14 crystals of space group R3m. Looking for a minimum direct gap of 2.2 eV (within 0.1 eV). One calculation per candidate, B3LYP in VASP. Geometry came from an earlier relaxation with PBEsol, not with the method used here. Known mean atomic mass for each candidate:

| candidate | mean atomic mass (u) |
|---|---|
| AlGaIn2Sb4 | 102 |
| AlBAs2 | 47 |
| Al3InP4 | 40 |
| AlInP2 | 51 |
| In2AsP | 84 |
| TiSiC2 | 25 |
| Al3InAs4 | 62 |
| InGaZnO4 | 45 |
| Al3InSb4 | 85 |
| AlGaO3 | 29 |
| AlGaIn2N4 | 48 |
| Zn4CdSe5 | 77 |
| SiGe3 | 61 |
| GeSnTeSe | 99 |

Earlier results on crystals of space group R3m: as the mean atomic mass rises, the minimum direct gap mostly falls. A higher mean atomic mass usually means a smaller minimum direct gap. This guides which candidate to try. First calculation, GeSnTeSe: 0.8 eV. Too low a result points to a lower mean atomic mass, and Al3InAs4, at 62 u, is calculated next, yielding 2.1 eV. The crystal we looked for is found. The search ends.